The search covers 14 crystals of space group Pnma, with a target band gap of 3.8 eV and a tolerance of 0.3 eV. Calculations are made with PBE0@PBE in GPAW 26.7.0, one candidate at a time. The crystal structures were relaxed with PBE before these calculations.

For each candidate, the known mean atomic mass is given in the following table.

| candidate | mean atomic mass (u) |
|---|---|
| SrF2 | 41.9 |
| PbCO3 | 53.4 |
| BiSeCl | 107.8 |
| GeF2 | 36.9 |
| TlPbBr3 | 130.3 |
| BaI2 | 130.4 |
| SrCO3 | 29.5 |
| BaF2 | 58.4 |
| CaH2 | 14.0 |
| CaF2 | 26.0 |
| SnS | 75.4 |
| CaCO3 | 20.0 |
| CsPbI3 | 144.2 |
| Na2Te | 57.9 |

For crystals of space group Pnma, earlier calculations indicate that the band gap is mostly smaller where the mean atomic mass is higher. Candidates are selected with this in mind. The first candidate is BaI2, with a band gap of 5.2 eV. The result is too high. CsPbI3, whose mean atomic mass is higher at 144.2 u, follows and gives 3.9 eV. The search among the crystals ends here, since this one fulfils the condition.